Here, 13 crystals that contain copper are candidates for a longitudinal speed of sound of 5.334 km/s, with a tolerance of 0.090 km/s. Their longitudinal speeds of sound are calculated singly with PET-OMat-S, run in UPET, until one fits.

The table below gives the known mean atomic mass of every candidate.

| candidate | mean atomic mass (u) |
|---|---|
| Al2CoCu (P4/mmm) | 44.11 |
| MgCuSe2 (R3m) | 61.45 |
| Zr2CuPt (P4/mmm) | 110.27 |
| InCu2Sn (P-6m2) | 90.16 |
| CoNi2Cu2 (R3m) | 60.68 |
| AlCoCu (I4mm) | 49.82 |
| AlNiCu2 (P2/m) | 53.19 |
| TiCuW (P4/nmm) | 98.42 |
| CdCuAgSnSe4 (I-4) | 89.80 |
| CuAgRu (P3m1) | 90.83 |
| CuIrMo2 (Pmm2) | 111.92 |
| CoNiCu2 (Cmmm) | 61.18 |
| CdCuSb (half-Heusler) | 99.24 |

Earlier results for crystals that contain copper show that those with a higher mean atomic mass mostly have a lower longitudinal speed of sound, and this guides the choice among the candidates.

Beginning with CuAgRu, the longitudinal speed of sound is found to be 4.818 km/s.

The last result lies below the target, which points to a crystal with a lower mean atomic mass. CdCuAgSnSe4, at 89.80 u, produces 3.556 km/s.

Here the rule of thumb fails: CdCuAgSnSe4 moves the result away from the target, showing that the mean atomic mass does not tell the whole story. The search carries on. With the value below the target, Al2CoCu is chosen for its lower mean atomic mass of 44.11 u. Its result is 6.230 km/s.

The target should lie near a mean atomic mass of 59.42 u, by a straight line through the last two results. CoNi2Cu2 has 60.68 u, the nearest value left. The calculation gives 5.570 km/s.

A linear estimate from the last two results gives a mean atomic mass of about 66.61 u. MgCuSe2 is nearest among those left. Its mean atomic mass is 61.45 u, and it gives 3.909 km/s.

The result falls short of the target, and the search turns to a lower mean atomic mass. The choice is CoNiCu2, at 61.18 u, which yields 5.293 km/s.

With this value close to 5.334 km/s, the search has found its crystal after six runs.